# Screening crystals of space group C2/m for a target band gap

The search looked for a band gap of 1.76 eV, within 0.20 eV, among 13 crystals of space group C2/m. Each candidate was calculated in turn in VASP at the HSEsol level. All crystals were taken in structures that had already been relaxed with r2SCAN.

For all candidates, the mean atomic mass was known beforehand:

| candidate | mean atomic mass (u) |
|---|---|
| Sn3Te2Se | 115.05 |
| Cr5Te8 | 98.52 |
| Sn8TeSe7 | 101.88 |
| Ti2SiGeO8 | 27.04 |
| MnSbS2Br | 64.14 |
| Ge3Te2Se | 92.01 |
| Y5Al3N8 | 39.85 |
| LuTaO4 | 69.99 |
| Y4HfTi2SnO14 | 44.21 |
| Sc5GaN6 | 31.55 |
| GeSn4PbTe6 | 126.69 |
| Pb3Te2Se | 159.30 |
| MnH4Cl2O2 | 17.99 |

Among crystals of space group C2/m, a higher mean atomic mass had mostly gone with a smaller band gap in earlier results. The choice was guided by this.

The search began with Pb3Te2Se, which gave 0.98 eV.

Since the value fell short of the target, the next candidate was GeSn4PbTe6, with a lower mean atomic mass of 126.69 u. Its result was 0.42 eV.

Against expectation, GeSn4PbTe6 moved the result away from the target, showing that the mean atomic mass did not settle the matter. Since the value fell short of the target, the next candidate was Cr5Te8, with a lower mean atomic mass of 98.52 u. Its result was 0.00 eV.

For Cr5Te8, the result departed from the target in spite of its mean atomic mass, so the rule of thumb did not fully hold. To raise the value, MnSbS2Br was calculated next, its mean atomic mass being 64.14 u and thus lower. The result was 1.87 eV.

This was the crystal sought, and the search ended after four runs.